The maximum zone-centre phonon frequency without LO shift is to be 201.1 cm⁻¹, within 3.0 cm⁻¹, for one of 8 crystals that contain antimony. Candidates are calculated singly with WC, using SIESTA 5.4.2.

The candidates and their mean nearest-neighbour distances, as found in earlier calculations, are given in the table.

| candidate | mean nearest-neighbour distance (Å) |
|---|---|
| Ga4SbAs3 (Amm2) | 2.491 |
| TaFeSb (half-Heusler) | 2.560 |
| In2SbAs (P-4m2) | 2.732 |
| In2SbAs (R3m) | 2.703 |
| Ga4SbP3 (Amm2) | 2.405 |
| LiHgSnSb2 (P-4m2) | 2.902 |
| Na3Sb (P6_3/mmc) | 3.118 |
| MgGa2Sb2 (R-3m) | 2.685 |

Earlier results for crystals that contain antimony show that those with a larger mean nearest-neighbour distance mostly have a lower maximum zone-centre phonon frequency without LO shift. This guides the choice. The calculation for In2SbAs (R3m), taken first, gives 210.4 cm⁻¹. Too high. We therefore take In2SbAs (P-4m2), whose mean nearest-neighbour distance is larger (2.732 Å), and obtain 202.5 cm⁻¹. That matches the target within the tolerance, and the search is complete after two runs.